Calculations with r2SCAN in the unnamed code were run to find the pressure that brings the lattice parameter a of YAlO3 (R32) to 5.3504 Å, within 0.0020 Å. Calculations can only be run at 0, 2, 4, 6 and 8 GPa.

With the first setting, 8 GPa, the value is 5.2992 Å. Because pressure usually shortens the lattice parameters, a value that is too low calls for a move toward 6 GPa. The run there gives 5.3105 Å. According to a straight line through the last two runs, about -1.1 GPa should meet the target. The run at 0 GPa, the closest setting, gives 5.3490 Å. The target of 5.3504 Å is met within the tolerance, and no further runs are needed.